Among 10 films that contain lead, one with a minimum direct gap of 0.831 eV, to within 0.100 eV, is sought. Each candidate is calculated in turn with PBEsol in GPAW.

For each candidate, the mean nearest-neighbour distance is known from earlier calculations:

| candidate | crystal structure | film | mean nearest-neighbour distance (Å) |
|---|---|---|---|
| PbCO3(010) | Pnma | 10.3 Å | 1.5269 |
| SnPb2Se3(100) | I4/mmm | 4.3 Å | 2.8101 |
| Sn2PbSe3(11-20) | P-3m1 | 4.2 Å | 2.7475 |
| Pb6TeSe2S3(100) | C2/m | 12.8 Å | 2.8210 |
| Cd2PbS3(100) | Imm2 | 8.4 Å | 2.5297 |
| PbF2(010) | Pnma | 7.7 Å | 2.3254 |
| Pb2TeSe(11-20) | R-3m | 8.9 Å | 2.8989 |
| Sn2PbS3(11-20) | P-3m1 | 8.2 Å | 2.6422 |
| SnPb5Se6(010) | C2/m | 12.9 Å | 2.8511 |
| Sn2PbSe2S(10-10) | P-3m1 | 7.3 Å | 2.7353 |

The choice among films that contain lead is guided by earlier results. Within films that contain lead, a larger mean nearest-neighbour distance mostly comes with a smaller minimum direct gap.

A first calculation for Sn2PbSe3(11-20) yields 1.375 eV. The target lies below this value, so Pb2TeSe(11-20), at a larger mean nearest-neighbour distance of 2.8989 Å, is calculated next: 0.900 eV. Pb2TeSe(11-20) yields 0.900 eV and ends the search after two runs.